We search among 13 crystals with the zinc-blende structure for one with a band gap of 1.492 eV. A difference of 0.100 eV is allowed. Each candidate is calculated in turn with LDA in Elk. The atomic positions and cells had been relaxed with PBEsol before these runs.

Each candidate's mean atomic mass is known in advance. It is listed below.

| candidate | mean atomic mass (u) |
|---|---|
| NbN | 53.46 |
| TaC | 96.48 |
| CoSi | 43.51 |
| MgSe | 51.64 |
| GaSb | 95.74 |
| AlAs | 50.95 |
| InN | 64.41 |
| BeO | 12.51 |
| GaN | 41.87 |
| MgO | 20.15 |
| HgO | 108.29 |
| GaP | 50.35 |
| YP | 59.94 |

The mean atomic mass helps us here. In earlier results for crystals with the zinc-blende structure, crystals with a higher mean atomic mass mostly had a smaller band gap.

Our first choice is MgO. The calculated band gap is 3.507 eV.

Too high. We need a higher mean atomic mass, so we take GaP (50.35 u). It gives 1.433 eV.

With this crystal the search is complete.